**Finding the biaxial strain in the (001) plane at which LaAlO3 (Imma) reaches a target volume per atom**

This section asks which biaxial strain in the (001) plane gives LaAlO3 (Imma) a volume per atom of 10.643 Å³, within 0.020 Å³, and answers it with PBEsol calculations in VASP 6.6.1. Calculations can be done at -3, -2, -1 and 0 % and at no other setting.

At −2 %, the first run gives 10.486 Å³. It is known that stretching a crystal usually gives it more volume. With the current value too low, the search continues at −1 %, which yields 10.636 Å³. This is within the tolerance, and the search ends.